We search for the shear strain between [010] and [001] that brings the mean nearest-neighbour distance of TaNb2P3 (Fdd2) to 2.5246 Å. The tolerance is 0.0010 Å. All runs use r2SCAN in VASP. Runs are possible only at 0, +1.5, +3 and +4.5 %.

We start at 0 %. The result is 2.5333 Å. The first run at an extreme setting gave a value that was too high. This leaves settings on one side only. We therefore try +1.5 %. The result is 2.5250 Å. This falls within the tolerance of the target value, 2.5246 Å. The search ends after two runs.